## The electron affinity of films that contain aluminium: locating a chosen value

Which of 13 films that contain aluminium has an electron affinity of 4.14 eV, within 0.07 eV? The electron affinity is calculated with LAK in VASP for one candidate at a time. The crystal structures had been relaxed with PBEsol before these calculations.

Values of the band gap for all candidates are available from earlier calculations and appear below.

| candidate | crystal structure | film | band gap (eV) |
|---|---|---|---|
| AlIn2P3(010) | Imm2 | 18.2 Å | 1.84 |
| AlP(10-10) | wurtzite | 13.4 Å | 2.39 |
| Al5Sb3As2(100) | I-4m2 | 8.5 Å | 1.10 |
| Al3Sb2As(11-20) | P3m1 | 10.6 Å | 0.97 |
| Al2PN(11-20) | P3m1 | 6.9 Å | 2.19 |
| Y2ScAlO6(11-20) | P-6m2 | 3.5 Å | 3.94 |
| AlGaInAs3(11-20) | P3m1 | 8.2 Å | 1.54 |
| ScAlInN3(010) | Imm2 | 8.9 Å | 2.09 |
| ScAlN2(010) | C2/m | 7.6 Å | 1.14 |
| AlGaPN(11-20) | P3m1 | 5.3 Å | 1.57 |
| Al6SbAs3P2(10-10) | P31m | 18.1 Å | 2.02 |
| AlGa2SbAs2(010) | Imm2 | 6.2 Å | 0.25 |
| Sc2AlN3(001) | Immm | 18.3 Å | 1.12 |

Among films that contain aluminium, a larger band gap has mostly gone with a smaller electron affinity in earlier results, and this guides the search.

The first candidate is ScAlInN3(010), and its electron affinity comes out as 2.40 eV. The value falls short, so the choice falls on a smaller band gap: AlGa2SbAs2(010) (0.25 eV) yields 4.71 eV. By a linear estimate from the last two results, the target corresponds to a band gap of about 0.70 eV. The closest remaining candidate, Al3Sb2As(11-20) at 0.97 eV, gives 4.17 eV. Since this is within the tolerance of the target value, this crystal is the one that was looked for, found after three runs.